## Locating a chosen band gap among crystals that contain nitrogen

This section searches 13 crystals that contain nitrogen for a crystal with a band gap of 3.5 eV, to within 0.2 eV. Each candidate in turn is calculated in VASP with HSE06. The structures used here are those obtained from a preceding relaxation with PBEsol.

For every candidate the mean atomic mass is known in advance. The values are given below.

| candidate | structure | mean atomic mass (u) |
|---|---|---|
| Hf3Si3N8 | R3 | 52.27 |
| GdN | rock salt | 85.63 |
| Hf3CrN4 | Pm-3m | 80.44 |
| TiSi5N8 | Pm | 21.45 |
| GaInSbN | Pmm2 | 80.08 |
| Mn3N | P-6m2 | 44.71 |
| Si5GeN8 | Cc | 23.22 |
| CaHfN2 | I4_1/amd | 61.65 |
| LuY3Si6N8O6 | Cm | 34.09 |
| Na3N | P6_3/mmc | 20.74 |
| Ga2PN | P-4m2 | 46.11 |
| Ge2SiN4 | Imma | 32.77 |
| Ca2VN3 | C2/c | 28.85 |

Previous results for crystals that contain nitrogen indicate that a higher mean atomic mass mostly comes with a smaller band gap. Candidates are chosen with this in mind.

1. A first calculation, for CaHfN2, yields a band gap of 1.0 eV.
2. Since the value falls short of the target, the search moves to Ge2SiN4, whose mean atomic mass of 32.77 u is lower. Its result is 3.6 eV.

That matches the target of 3.5 eV within the tolerance, so this is the crystal that was looked for.